Finding the pressure that sets the density of states near the Fermi level of Ni3PtGe4 (P4/mmm)

We look for the pressure at which Ni3PtGe4 (P4/mmm) has a density of states near the Fermi level of 0.48 states/eV per atom. A deviation of up to 0.01 states/eV per atom is accepted. Each run is a PW91 calculation with FLEUR. Structure relaxation was done separately, with PBEsol. Runs are only possible at 0, 5, 10 and 15 GPa.

The first run, at 0 GPa, gives 0.53 states/eV per atom. The opening run used one end of the settings. Its value is above what we want. Only the settings on one side can help now. With 5 GPa, the result is 0.50 states/eV per atom. A straight line through the last two points hits the target near 8.3 GPa. Running at 10 GPa, the closest setting, gives 0.48 states/eV per atom. The result falls within the tolerance. The search is done, with three runs in total.